The Fermi velocity of ZrTiN2 (P4/mmm) depends on the biaxial strain in the (001) plane, and PBE runs in FLEUR are used to find where it reaches 7.487 ×10⁵ m/s, within 0.004 ×10⁵ m/s. The crystal structures were relaxed beforehand with a different method, PBEsol. Runs are available only at the following settings: -2.4, -1.6, -0.8 and 0 %.

The initial run is made at 0 % and gives 7.446 ×10⁵ m/s. Only settings on one side of the first run remain, since that run sat at the end of the range and fell below the target. Running -0.8 % gives 7.490 ×10⁵ m/s. That lies within the tolerance, which ends the search.